Out of 12 crystals that contain barium, which one has a band gap of 2.65 eV (within 0.20 eV)? To find out, we calculated the band gap for the candidates one after the other, using WC in SIESTA 5.4.2. The structures we used were relaxed beforehand with a different method, r2SCAN.

The table below lists the mean atomic mass of each candidate, which we already know.

```
candidate           mean atomic mass (u)
BaSrZr2O6 (P4/mmm)                  50.3
Ba2ZrSnO6 (P4/mmm)                  58.1
BaAlBO3F2 (P-62c)                   32.6
Ba2SrSi6N2O12 (P3)                  32.6
Ba2TaBiO6 (Amm2)                    76.1
Ba2YCu3O8 (P4/mmm)                  48.7
BaPtSi3 (I4mm)                      83.3
Ba3WO6 (R-3)                        69.2
Ba3MgNb2O9 (P-3m1)                  51.1
BaRh2As2 (I4/mmm)                   98.6
Ba2TiSnO6 (P4/mmm)                  53.7
BaGeH2O4 (I-42d)                    34.5
```

For crystals that contain barium, a higher mean atomic mass usually goes along with a smaller band gap, based on earlier results. This helped us choose the next candidate.

First we calculated Ba2SrSi6N2O12: 4.77 eV. This is higher than we want, so we went to Ba2TiSnO6, whose mean atomic mass of 53.7 u is higher. We get 2.25 eV. Following a straight line through the last two points, the target should be at a mean atomic mass of roughly 50.4 u. BaSrZr2O6 (50.3 u) is the closest remaining candidate, and it gives 3.10 eV. The value is above the target, so we picked Ba3MgNb2O9, which has a higher mean atomic mass (51.1 u). Its result is 2.73 eV. This matches 2.65 eV within the tolerance, so the search is over.